## Pressure as a means of setting the change in volume per atom of Ga5Sb4P (P4/mmm)

For Ga5Sb4P (P4/mmm), we seek the pressure that brings the change in volume per atom to -2.520 %, allowing a deviation of 0.300 %. The values come from unnamed-code calculations with r2SCAN. Calculations are available at 1.5, 3, 4.5 and 6 GPa and at no other settings.

A first calculation is made at 6 GPa and returns -8.578 %. Since the first run sat at a limit of the range and undershot, the remaining candidates all lie on one side. Of these, 4.5 GPa comes next, with a result of -6.897 %. Fitting a straight line to the last two runs gives an estimate of about 0.6 GPa for the target. With 1.5 GPa as the nearest available setting, the result is -2.546 %. Since this falls within the tolerance, the search is complete.